## Finding the pressure at which ZnSnO2 (P4mm) reaches a target band gap

We sought the pressure at which the band gap of ZnSnO2 (P4mm) reaches 1.6 eV, within 0.1 eV, using GLLB-SC calculations in GPAW. All calculations were performed on structures relaxed beforehand with rev-vdW-DF2. Within this study, runs can be made at 0, 2, 4 and 6 GPa and at no other setting.

We started at 2 GPa, which gives 2.4 eV. The value exceeds the target, and with a single run the direction is unknown. At 4 GPa, a second calculation gives 1.9 eV. Linear estimation from the last two results places the target near 5.2 GPa, so we ran 6 GPa, which yields 1.6 eV. The result agrees with the target of 1.6 eV within the tolerance, so the search stopped here.